At which pressure does the minimum direct gap of AlB3N4 (Imm2) reach 2.786 eV, within 0.020 eV? Calculations with PBE+D3(BJ) in the unnamed plane-wave code answer this. The available runs use 0, 2, 4 and 6 GPa, and nothing lies in between.

Starting at 4 GPa, we find 2.531 eV.
This is too low, and a single run does not show which way to go. A second run at 6 GPa gives 2.408 eV.
A straight line through the last two runs reaches the target at about -0.1 GPa. The nearest available setting is 0 GPa, and it gives 2.785 eV.
This meets the target of 2.786 eV within the tolerance, after three runs in total.